Calculations with EAM in LAMMPS 22 Jul 2025 determine the pressure that brings the mean nearest-neighbour distance of Pt (fcc) to 2.7475 Å within 0.0030 Å. The available settings are limited to 0, 5, 10 and 20 GPa.

At 0 GPa the value is 2.7719 Å.

5 GPa comes next, because the value is too high and pressure usually brings the atoms closer together. It yields 2.7563 Å.

A straight line through the last two results points to about 7.8 GPa. The nearest setting, 10 GPa, gives 2.7420 Å.

Neither 5 GPa nor 10 GPa, the two settings whose results enclose 2.7475 Å, is within tolerance. 10 GPa is closer, giving 2.7420 Å. A straight line between them places the target at approximately 8.1 GPa.

The runs described above, in order:

| pressure (GPa) | mean nearest-neighbour distance (Å) |
|---|---|
| 0 | 2.7719 |
| 5 | 2.7563 |
| 10 | 2.7420 |